The question was which of 12 crystals of space group P3m1 that contain nitrogen had a minimum direct gap of 0.7 eV, within 0.1 eV. The minimum direct gap was calculated with PBEsol in PySCF 2.15.1, one candidate at a time. Relaxation of the crystal structures had been carried out earlier, with PBE. The values of the mean atomic mass, known in advance for each candidate, are collected below.

```
candidate,mean atomic mass (u)
ScGaIn2N4,50.0
YScInN3,48.5
Sc2GaN3,33.6
ScInN2,46.9
Al2GaN3,27.6
Y2GaN3,48.3
ScAlN2,25.0
ZnSiN2,30.4
AlGaBN3,24.9
GaAlN2,31.2
ScGaInN3,45.3
ScAlGaN3,30.6
```

In choosing among the candidates, use was made of earlier results for crystals of space group P3m1 that contain nitrogen: those with a higher mean atomic mass had mostly shown a smaller minimum direct gap. A first calculation, for ScInN2, gave a minimum direct gap of 1.3 eV. This was too high, so a crystal with a higher mean atomic mass was taken next: ScGaIn2N4, whose mean atomic mass was 50.0 u. It gave 0.8 eV. This crystal was therefore the one sought, and the search ended after two runs.